Among 9 crystals of space group Pm, I searched for one with a minimum direct gap of 4.0 eV, within 0.1 eV. The calculations used HSEsol in the unnamed code, one candidate per run. The geometries come from an earlier relaxation with PBEsol. That is not the method behind the values here. The candidates and their known mean atomic mass:

| candidate | mean atomic mass (u) |
|---|---|
| Ba2SrTi3O9 | 43.32 |
| Ta3VO10 | 53.84 |
| SiGe5N8 | 35.95 |
| Mg2Hg2TeSe3 | 101.79 |
| Y4AlGaIn4N10 | 52.58 |
| Ta3VS10 | 65.31 |
| Hg2Pb2TeSe3 | 147.51 |
| Sc4AlGaIn4N10 | 43.79 |
| Lu4AlGaIn4N10 | 69.80 |

For crystals of space group Pm, earlier results link the two properties in opposite directions. Those with a higher mean atomic mass mostly have a smaller minimum direct gap. I picked candidates on that basis.

Ta3VO10 came first. Its minimum direct gap is 3.1 eV. This falls short. SiGe5N8 has a lower mean atomic mass, 35.95 u, so I tried it next. It gives 4.0 eV. That settles it, after two runs in total.